# Identifying a crystal with a set transverse speed of sound among crystals that contain lanthanum

The aim is a transverse speed of sound of 3.004 km/s (within 0.090 km/s) among 11 crystals that contain lanthanum. PBEsol calculations in VASP 6.6.1 treat one candidate at a time. As a starting point, the table below gives the mean nearest-neighbour distance of each candidate from earlier calculations.

```
candidate,mean nearest-neighbour distance (Å)
LaSc2AlO6 (R3),2.0145
BaLaAlO4 (I4mm),2.1229
La4PSe3 (Pm-3m),3.0020
LaHg3 (Cu3Au type),3.3053
LaCuSb2 (P4/nmm),2.8986
LaMg2Ag (Heusler),3.1010
LaTlS2 (R-3m),2.9587
LaIn3 (Cu3Au type),3.3273
LiLaCdSb2 (Pmmm),2.9877
LaScAl2O6 (Fm-3m),2.0028
LaSc2S4Cl (P4/mmm),2.5281
```

Guided by earlier results for crystals that contain lanthanum, in which a larger mean nearest-neighbour distance mostly accompanies a lower transverse speed of sound, the search picks candidates accordingly.

1. First in line is LaSc2AlO6, with a transverse speed of sound of 4.158 km/s.
2. Since the value is too high, LaSc2S4Cl is tried next, having a larger mean nearest-neighbour distance of 2.5281 Å. It yields 2.325 km/s.
3. A smaller mean nearest-neighbour distance is needed, and BaLaAlO4 (2.1229 Å) is calculated next, returning 3.310 km/s.

Combining the completed calculations with the search criterion places the mean nearest-neighbour distance of the sought crystal between 2.1229 Å and 2.5281 Å. None of the untested candidates lies within this window. Among the crystals computed so far, BaLaAlO4 came closest, with 3.310 km/s.